**A search of crystals of four elements for a target Debye temperature**

We wish to identify which of 8 crystals of four elements comes within 20.00 K of a Debye temperature of 469.18 K. Each candidate is calculated separately in SIESTA 5.4.2 with PBEsol. Earlier calculations have already given the volume per atom of every candidate. These values are collected in the following table.

```
candidate   structure  volume per atom (Å³)
Cs2TaNbO6       Fm-3m                 13.74
BaSrPCl        P4/mmm                 30.40
BaSrSbCl       P4/mmm                 35.58
BaSrAsCl       P4/mmm                 31.77
TiNb2MoN4        P3m1                 10.20
ZrTaCN         P4/mmm                 11.42
LiGa2AgSe4        I-4                 24.19
ZnCdHg2S4       P-42m                 23.79
```

Among crystals of four elements, a larger volume per atom has mostly gone together with a lower Debye temperature in earlier results. This helps us decide which candidate to try next.

A first calculation is made for ZnCdHg2S4. The result is 186.88 K. We are below the target, so we look for a smaller volume per atom. The choice falls on ZrTaCN, with 11.42 Å³, which gives 620.58 K. If we draw a straight line through the last two results, we expect the target near a volume per atom of 15.74 Å³. The closest remaining crystal is Cs2TaNbO6 (13.74 Å³), which yields 560.37 K. In summary, the search closes without a result. The results so far and the guiding rule point to a volume per atom between 13.74 Å³ and 23.79 Å³, but no untried candidate lies in that range. Across three runs, the closest value was 560.37 K, obtained for Cs2TaNbO6.